Electron affinity of MgO (rock salt) as a function of thickness of a film with (110) faces: locating a target value

For MgO (rock salt), the thickness of a film with (110) faces is sought at which the electron affinity equals 2.439 eV within 0.008 eV. The search uses LAK as implemented in VASP. The geometries used here are not relaxed with the same method as the properties. They come from an earlier relaxation with PBE. The available runs are restricted to 4.5, 9, 13.5 and 18 Å.

A first calculation at 9 Å returns 2.512 eV. This is above the target, and a single run does not show which way to move, so a second run is made at 18 Å. It gives 2.418 eV. Since the target falls between the values at 9 Å and 18 Å, a run at 13.5 Å, which sits between them, comes next. This gives 2.437 eV. The result is within tolerance, which concludes the search.